This record follows a search through 8 films with (11-20) faces that contain bismuth for a surface energy of 0.385 J/m², within 0.020 J/m². Each candidate is calculated in turn with SevenNet-0, using SevenNet. The mean nearest-neighbour distance of each candidate is known from earlier calculations and is listed below.

| candidate | crystal structure | film | mean nearest-neighbour distance (Å) |
|---|---|---|---|
| NaBiTeSe(11-20) | R3m | 4.4 Å | 2.80 |
| Sr2ScBiO6(11-20) | R-3 | 8.7 Å | 2.14 |
| NaBiF4(11-20) | R-3m | 8.2 Å | 2.25 |
| Ba2AgAuBi2(11-20) | P-6m2 | 7.5 Å | 3.02 |
| BaLiBi(11-20) | P-6m2 | 7.3 Å | 3.02 |
| Bi(11-20) | R-3m | 11.5 Å | 3.06 |
| NaBiSeS(11-20) | R3m | 6.2 Å | 2.70 |
| MgTiBi2O6(11-20) | R-3 | 8.5 Å | 2.01 |

The choice is guided by what earlier results show for films with (11-20) faces that contain bismuth: where the mean nearest-neighbour distance is larger, the surface energy is mostly lower.

For the first candidate, MgTiBi2O6(11-20), the surface energy comes out as 0.724 J/m². The result lies above the target, so the search moves to a larger mean nearest-neighbour distance. NaBiSeS(11-20), at 2.70 Å, gives 0.469 J/m². The value is too high, which points to a larger mean nearest-neighbour distance. The next choice, Ba2AgAuBi2(11-20) at 3.02 Å, yields 0.387 J/m². That matches the target of 0.385 J/m², so this crystal is the one sought.